For CsF (rock salt), the biaxial strain in the (001) plane is sought at which the maximum zone-centre phonon frequency without LO shift comes to 142.00 cm⁻¹, with a tolerance of 1.00 cm⁻¹. Each run is a PBEsol+D3 calculation in SIESTA 5.4.2. Calculations are available only at 0, +1, +2 and +3 %.

Beginning at 0 %, the calculation returns 121.77 cm⁻¹. A value that is too low at the extreme setting of the range leaves only one direction open. The search continued with +1 % and obtained 123.98 cm⁻¹. Moving further in the same direction, to +3 %, gives 150.47 cm⁻¹. From a linear estimate through the last two points, the target lies at about +2.4 %. The next run therefore uses +2 % and gives 142.16 cm⁻¹. With this result inside the tolerance, the search is complete.

Every run mentioned above appears in the following table, ordered as the runs were carried out.

\begin{tabular}{lr}
\hline
strain (\%) & max. phonon at Γ, no LO shift (cm⁻¹) \\
\hline
0 & 121.77 \\
1 & 123.98 \\
3 & 150.47 \\
2 & 142.16 \\
\hline
\end{tabular}